Films that contain tungsten: screening by surface energy

Candidates are 15 films that contain tungsten. Want surface energy at 2.559 J/m², within 0.100 J/m². LDA in GPAW, one at a time. Mean nearest-neighbour distance of the candidates, from earlier calculations:

```
candidate      crystal structure    film  mean nearest-neighbour distance (Å)
W3Si4Ge2(010)               C2/m   6.8 Å                                 2.52
Nb2W2Mo(100)                C2/m  12.9 Å                                 2.62
Nb2W3Mo2(100)               C2/m   9.9 Å                                 2.65
WMo(100)                    Cmmm  10.9 Å                                 2.64
WSi2(110)                 I4/mmm   4.5 Å                                 2.52
CuW(010)                    Cmme   8.2 Å                                 2.51
WMoC2S2(010)                  Cm   3.7 Å                                 1.87
WSiGe(001)                  Cmcm   9.2 Å                                 2.53
TaNbW2O8(010)               Cmmm  10.4 Å                                 1.95
WN(11-20)                WC type   4.3 Å                                 2.07
TiWSi4(110)                 F222   4.0 Å                                 2.53
TaNbWC3(110)                I4mm   4.4 Å                                 2.09
TiWC2(10-10)                R-3m   3.5 Å                                 2.02
HfWO4(001)                P2_1/c  10.2 Å                                 1.92
WMo2(010)                   Cmmm  13.2 Å                                 2.64
```

For films that contain tungsten, a larger mean nearest-neighbour distance mostly goes with a higher surface energy. That is from earlier results. We use it to pick the next candidate.

Run 1 is WMo2(010). Its surface energy comes out at 3.425 J/m². Too high. Next comes CuW(010), whose mean nearest-neighbour distance is smaller at 2.51 Å. Its result is 2.595 J/m². That matches the target of 2.559 J/m². This is the crystal we looked for.